The task was to find, among 9 films with (11-20) faces, one whose electron affinity was 3.3 eV within 0.1 eV. Candidates were calculated one at a time with PBE in GPAW 26.7.0. Each candidate's band gap, taken from earlier calculations, is given in the table.

```
candidate	crystal structure	film	band gap (eV)
Mg2ZnTe2S(11-20)	P3m1	4.3 Å	2.6
Al2GaP3(11-20)	P3m1	5.8 Å	0.5
Cd2HgSeS2(11-20)	P3m1	8.6 Å	1.2
ZnO(11-20)	wurtzite	8.2 Å	1.3
AlInAs2(11-20)	R3m	8.4 Å	1.2
CuAgCl2(11-20)	P3m1	3.9 Å	1.4
NaCr2HgSe4(11-20)	–	8 Å, Hg at the surface	0.2
CdHgS2(11-20)	P3m1	8.4 Å	1.4
LiGaTe2(11-20)	R3m	6.6 Å	1.1
```

Among films with (11-20) faces, earlier results had shown that the electron affinity was mostly smaller where the band gap was larger. We used this to pick candidates.

The search began with ZnO(11-20), at 4.8 eV.

Since the result was too high, we chose CuAgCl2(11-20), with a larger band gap of 1.4 eV. It gave 3.7 eV.

Too high: the next choice was Mg2ZnTe2S(11-20), whose band gap was larger at 2.6 eV. The result was 3.3 eV.

With this result the crystal was identified, and the search was complete.